Which biaxial strain in the (0001) plane brings Si3N4 (P31c) to the target density?

The aim is to find the biaxial strain in the (0001) plane at which Si3N4 (P31c) reaches a density of 3.231 g/cm³, to within 0.005 g/cm³. We use MACE-MPA-0 calculations, run in MACE. We can only run the calculation at -2.4, -1.6, -0.8 and 0 %.

The first run, at 0 %, gives 3.126 g/cm³. The value so far is too low. Since stretching a crystal usually lowers its density, the next setting to try is −0.8 %, which gave 3.162 g/cm³. Following a straight line through the last two runs, the target falls at about −2.33 %. So the next run is at −2.4 %, the nearest available setting, giving 3.233 g/cm³. This is close enough to the target of 3.231 g/cm³, and the search ends after three runs.